Calculations with r2SCAN in VASP serve to locate the biaxial strain in the (001) plane at which CdO (rock salt) reaches a density of 7.958 g/cm³, within 0.010 g/cm³. The available settings were limited to -0.8, 0, +0.8 and +1.6 %.

With the setting at +0.8 %, the first result is 8.023 g/cm³. It is known that stretching a crystal usually lowers its density. With the current value too high, this points to +1.6 %, and the result there is 7.956 g/cm³. Here the target of 7.958 g/cm³ is met within the tolerance, after two runs in total.